The aim here is to find the strain along [100] under uniaxial stress at which Ti2Pt2SiGe (P-4m2) has a mean nearest-neighbour distance of 2.525 Å, within 0.001 Å. The calculations use r2SCAN in the unnamed code. Runs exist for -3.6, -2.4, -1.2 and 0 % and for no other settings.

At −1.2 %, the first result is 2.540 Å.

So far the result is too high. We know that stretching a crystal usually moves its atoms apart, so the search moves to −3.6 %. That run gives 2.525 Å.

That result is within the tolerance, which ends the search.